**Picking a crystal from rubidium-doped crystals by its maximum gap near the Fermi level**

In this example we had 10 rubidium-doped crystals and wanted to find one with a maximum gap near the Fermi level of 2.24 eV, within 0.10 eV. We calculated the maximum gap near the Fermi level with PBEsol in the unnamed plane-wave code, one candidate at a time. Before starting, we collected the change in volume per atom of every candidate from earlier calculations, as shown in the following table.

```
candidate  crystal structure                      defect  change in volume (%)
BaWO4                 I4_1/a  Rb-doped, cell of 24 atoms                  1.70
KNaMg2F6              P4/mmm  Rb-doped, cell of 40 atoms                  0.67
BaO                NiAs type  Rb-doped, cell of 36 atoms                  0.29
Sr3V2O8                 R-3m  Rb-doped, cell of 52 atoms                  1.20
K3TaO8                 I-42m  Rb-doped, cell of 24 atoms                  1.68
KNbO3                   P4mm  Rb-doped, cell of 40 atoms                  0.53
BaY2O4                spinel  Rb-doped, cell of 56 atoms                  0.32
BaAgSeF               P4/nmm  Rb-doped, cell of 32 atoms                  1.18
K2Na3Br5              I4/mmm  Rb-doped, cell of 50 atoms                  0.78
Ba2MgAs2              Cmc2_1  Rb-doped, cell of 30 atoms                  0.28
```

From earlier results we knew that, for rubidium-doped crystals, the maximum gap near the Fermi level mostly rose with the change in volume per atom. So when we needed a larger maximum gap near the Fermi level, we looked at candidates with a larger change in volume per atom.

The first candidate was Rb-doped BaY2O4, and its maximum gap near the Fermi level came out as 3.38 eV.

This was too high, so next we chose a crystal with a smaller change in volume per atom: Rb-doped Ba2MgAs2, whose change in volume per atom is 0.28 %. It gave 0.92 eV.

Too low. We moved to a crystal with a larger change in volume per atom and chose Rb-doped BaO, at 0.29 %. Its result was 2.59 eV.

The results and the rule behind the search told us that the wanted crystal should have a change in volume per atom between 0.28 % and 0.29 %. Since no candidate we had not yet tried lay in that range, we stopped there. Of the crystals we computed, Rb-doped BaO came closest, with a value of 2.59 eV.